### Setting the density of WMoSeS3 (P3m1) by pressure

Which pressure gives WMoSeS3 (P3m1) a density of 7.40 g/cm³? A deviation of up to 0.02 g/cm³ is accepted. The density is calculated with LDA in Quantum ESPRESSO 7.5. The choice of setting is limited to 0, 1, 2 and 3 GPa.

We start at 0 GPa and get 7.16 g/cm³. The result is too low, and pressure raises the density. So 1 GPa is the next setting. It yields 7.30 g/cm³. A straight line through the last two results points to 1.7 GPa. The nearest setting we can use is 2 GPa. It gives 7.41 g/cm³. This is within the tolerance. The search ends.